Calculations with PBEsol in VASP are used to find the biaxial strain in the (10-10) plane at which the mean nearest-neighbour distance of MgZn5O6 (P3m1) is 1.9897 Å, within 0.0020 Å. Runs can be performed at -3, -1.5, 0, +1.5 and +3 % and at no other settings.

Starting at 0 %, the calculation returns 1.9732 Å.

The current value is too low. It is known that stretching a crystal usually moves its atoms apart. The search therefore moves to +3 %, which yields 1.9885 Å.

Since this is within the tolerance, the search terminates here, having required two runs.